This section seeks the share of As replaced by Sb at which In3As2P (Pmm2) attains a lattice parameter c of 6.010 Å, to within 0.010 Å, using PBEsol as implemented in the unnamed plane-wave code. Calculations are available only at 0, 25, 50, 75 and 100 %, so the answer can be given only in terms of these settings.

The first setting tried is 100 %, which gives 6.287 Å. The opening run used a setting at the limit of the range, and its value turned out to be too high. This left only one side of the range open, so the search moved on to 75 %, where the value was 6.234 Å. This is closer to the target but still short of it, and the search therefore continues in the same direction at 50 %, which yields 6.149 Å. A straight line through the last two runs reaches the target at about 9 %. The nearest available setting is 0 %, which gives 6.009 Å. The result is thus within the tolerance, which concludes the search after four runs.